Which of the 8 films with (110) faces has an ionisation energy of 5.16 eV, within 0.07 eV, is found by calculating candidates in turn with PBEsol in the unnamed code. The following table lists the band gap of each candidate, known from earlier calculations.

| candidate | crystal structure | film | band gap (eV) |
|---|---|---|---|
| ReMoTe2S2(110) | Imm2 | 10.1 Å | 0.1 |
| Ga2AsP(110) | I-42d | 9.8 Å | 0.7 |
| HfO2(110) | – | 11 Å, O at the surface | 3.9 |
| Ba2YNbO6(110) | Fm-3m | 6.0 Å | 2.4 |
| CuBSe2(110) | I-42d | 9.3 Å | 1.1 |
| InAs(110) | zinc blende | 12.9 Å | 0.6 |
| NbBiO4(110) | Cmc2_1 | 7.6 Å | 2.4 |
| MoSnO4(110) | I4_1md | 4.7 Å | 2.8 |

Among films with (110) faces, a larger band gap has mostly gone with a higher ionisation energy in earlier results. The search uses this as a guide.

1. ReMoTe2S2(110) is calculated first and gives 4.72 eV.
2. Too low. Next is a crystal with a larger band gap, namely Ga2AsP(110) (0.7 eV), which gives 5.11 eV.

The result is within the tolerance, so this is the crystal that was looked for.